Calculations with WC in SIESTA 5.4.2 determine the pressure at which BaPbH6 (R-3m) has a volume per atom of 10.4 Å³, to within 0.2 Å³. The available settings are limited to 0, 4, 8, 12 and 16 GPa.

At 0 GPa the result is 13.1 Å³.

The value is too high. Since pressure lowers the volume per atom, the next setting is 8 GPa, which gives 11.1 Å³.

The last two runs, joined by a straight line, put the target near 10.8 GPa. The run at 12 GPa, the closest setting available, gives 10.5 Å³.

This is within tolerance. The search ends.

Complete run log, in sequence:

```
pressure (GPa)  volume per atom (Å³)
0                               13.1
8                               11.1
12                              10.5
```